Which of the films with (110) faces has the electron affinity we need

This search covers 12 films with (110) faces and looks for an electron affinity of 4.82 eV within 0.20 eV, using r2SCAN as implemented in VASP for one candidate after another. We did not relax the structures again here. They come from an earlier relaxation with PBE.

The following table collects the band gap of the candidates from earlier calculations.

| candidate | crystal structure | film | band gap (eV) |
|---|---|---|---|
| K2SiF6(110) | – | 12 Å, F at the surface | 7.781 |
| HfVO4(110) | I4_1md | 4.7 Å | 0.301 |
| GaAs(110) | – | 10 Å, As at the surface | 1.130 |
| FeN(110) | zinc blende | 6.0 Å | 0.227 |
| CaO(110) | rock salt | 6.8 Å | 2.724 |
| GaSb(110) | zinc blende | 13.2 Å | 0.612 |
| Ge(110) | diamond | 10.2 Å, H-capped | 0.874 |
| CuInS2(110) | I-42d | 9.9 Å | 0.818 |
| InBi(110) | zinc blende | 9.7 Å | 0.323 |
| GaP(110) | zinc blende | 11.7 Å | 1.460 |
| SiGeO4(110) | C222_1 | 15.2 Å | 4.783 |
| KBH4(110) | F-43m | 7.1 Å | 5.824 |

To pick candidates we lean on earlier results for films with (110) faces: those with a larger band gap mostly have a smaller electron affinity. Our first calculation is for FeN(110): 5.05 eV. That is too high, so next we take a crystal with a larger band gap: GaSb(110), whose band gap is 0.612 eV. It gives 4.09 eV. Too low. The next candidate is HfVO4(110), with a smaller band gap of 0.301 eV, and it gives 4.85 eV. This is close enough to the target of 4.82 eV, and the search ends with this crystal after three runs.